Calculations with r2SCAN in VASP were used to find the biaxial strain in the (10-10) plane at which the minimum direct gap of ScGaN2 (R-3m) is 3.266 eV, within 0.010 eV. The setting can only take the values -0.5, 0, +0.5 and +1 %.

Starting at +1 % gives 3.194 eV.

Result of the first run is too low, and it was taken at the outermost setting. The search therefore continues on the only side left, with 0 %, giving 3.299 eV.

From a linear estimate the target lies at about +0.31 %, so next is +0.5 %, the closest available. It gives 3.248 eV.

Between 0 % and +0.5 % there is no other available setting, and the target, 3.266 eV, lies between their results without either one being within the tolerance. +0.5 % comes closest with 3.248 eV. Interpolating linearly gives roughly +0.32 % for the target.